# C (diamond): matching a target volume per atom by varying the biaxial strain in the (001) plane

The question was at which biaxial strain in the (001) plane the volume per atom of C (diamond) reached 5.556 Å³, within 0.010 Å³. We answered it with SCC-DFTB calculations in DFTB+. The available settings were -2.25, -1.5, -0.75 and 0 %. No others could be used.

At 0 %, the first run gave 5.629 Å³. Stretching a crystal usually gives it more volume. The value so far was too high, so this fixed the side to search. We ran -0.75 % and obtained 5.560 Å³. The target was 5.556 Å³, and this result fell within the tolerance. The search ended.